Exercise: finding a wanted transverse speed of sound among crystals of space group Pm that contain phosphorus

The task is to find, among 14 crystals of space group Pm that contain phosphorus, a crystal with a transverse speed of sound of 3.646 km/s, within 0.060 km/s. The transverse speed of sound is computed for one candidate after another, using PBEsol in the unnamed plane-wave code. The following table lists the mean atomic mass of each candidate, which is known beforehand.

```
candidate,mean atomic mass (u)
Li6AsPO8,17.2
Ga7BP8,46.7
Al3GaP4,34.3
In2AsP,83.9
AlGaIn2P4,56.3
Al2AsP,40.0
Al2Ga4As3P3,54.2
Al3Ga2InP6,43.4
Al4Ga2Sb3P3,58.8
Al3GaAs2P2,45.3
Al2GaIn2B3P8,39.6
SbP3,53.7
GaInAsP,72.6
GaIn3As2P2,78.2
```

Earlier results for crystals of space group Pm that contain phosphorus show a trend. Those with a higher mean atomic mass mostly have a lower transverse speed of sound. We use this to guide the choice. We start with Al4Ga2Sb3P3. The calculation gives 3.019 km/s. We are below the target. We therefore move to a lower mean atomic mass. The candidate Al2GaIn2B3P8 has 39.6 u and gives 3.902 km/s. The linear estimate gives a mean atomic mass of 45.2 u. The best match left is Al3GaAs2P2, at 45.3 u. The calculation gives 3.537 km/s. From the last two points, a straight line predicts a mean atomic mass of roughly 43.6 u. The nearest remaining crystal is Al3Ga2InP6, with 43.4 u. It yields 3.617 km/s. This lies within the tolerance. The search therefore stops at this crystal.